# Setting the mean nearest-neighbour distance of MgO2 (Pa-3) through the biaxial strain in the (001) plane

At which biaxial strain in the (001) plane does the mean nearest-neighbour distance of MgO2 (Pa-3) reach 1.649 Å, within 0.002 Å? PBEsol calculations in the unnamed plane-wave code answer this. Calculations are available only at the following settings: -4.5, -3, -1.5 and 0 %.

The run at -3 % comes first and gives 1.659 Å.
The result is too high, and because stretching a crystal usually moves its atoms apart, the next setting is -4.5 %. It yields 1.649 Å.
The result meets the target of 1.649 Å within the tolerance, so no further run is needed. The search took two runs.